Here 15 crystals that contain phosphorus are checked one at a time for a maximum zone-centre phonon frequency without LO shift of 239 cm⁻¹, to within 20 cm⁻¹, using PET-OMAD-S in UPET.

The mean atomic mass of each candidate is known in advance and listed here.

| candidate | mean atomic mass (u) |
|---|---|
| LaIrP (I4_1md) | 121 |
| Na3PSe4 (I-43m) | 52 |
| B4Sb3P (P-43m) | 55 |
| K2TaPO6 (Fm-3m) | 39 |
| LiAlPBr (R3m) | 36 |
| B4AsPN2 (P-42m) | 22 |
| Ba2Hf2P3Cl3 (P-6m2) | 83 |
| Cd6As3P (R-3m) | 93 |
| Al2InSbP2 (P3m1) | 59 |
| Ga6AsP5 (Cm) | 54 |
| In4AsP3 (P-4m2) | 78 |
| Al7SbAs5P (R3m) | 51 |
| ScAlP2 (R-3m) | 33 |
| Al3SbAs3P (Pm) | 57 |
| SrRu2P2 (I4/mmm) | 70 |

For crystals that contain phosphorus, the mean atomic mass and the maximum zone-centre phonon frequency without LO shift have mostly moved in opposite directions in earlier results. So we pick candidates with that in mind.

The first candidate is Al7SbAs5P. Its maximum zone-centre phonon frequency without LO shift comes out at 432 cm⁻¹. The result is too high. We move to In4AsP3, whose mean atomic mass is higher at 78 u, and get 319 cm⁻¹. The linear estimate is a mean atomic mass of about 97 u. Cd6As3P, whose mean atomic mass is 93 u, comes nearest and gives 231 cm⁻¹. This is the crystal we were looking for, so the search stops here.